## Identification of a crystal with a given band gap from among crystals of space group R3m

From 11 crystals of space group R3m, a crystal is to be identified whose band gap is 0.32 eV, within 0.02 eV. The band gap is obtained one candidate at a time from r2SCAN+rVV10 calculations in VASP. The crystal structures had been relaxed with rVV10 before these calculations.

Already known for all candidates is the mean atomic mass, listed in the table below.

| candidate | mean atomic mass (u) |
|---|---|
| BaSnTeSe2 | 108.32 |
| Ge2C3 | 36.26 |
| GeSb2S4 | 63.48 |
| CdSiTe2Se | 94.93 |
| GeBi2Te4 | 143.00 |
| GeBi2Te2S2 | 115.70 |
| GeSb2Te4 | 118.08 |
| SnBiSbSe4 | 109.33 |
| SnBiSbTe4 | 137.12 |
| GeBiSbTe4 | 130.54 |
| GeSb2Te2Se2 | 104.18 |

The choice is guided by earlier results for crystals of space group R3m: where the mean atomic mass is higher, the band gap is mostly larger as well. The first candidate is SnBiSbTe4, whose band gap comes out as 0.42 eV. Since the value is too high, a candidate with a lower mean atomic mass is chosen, namely GeBiSbTe4 (130.54 u). The calculation gives 0.33 eV. This crystal therefore satisfies the condition, and the search ends after two runs.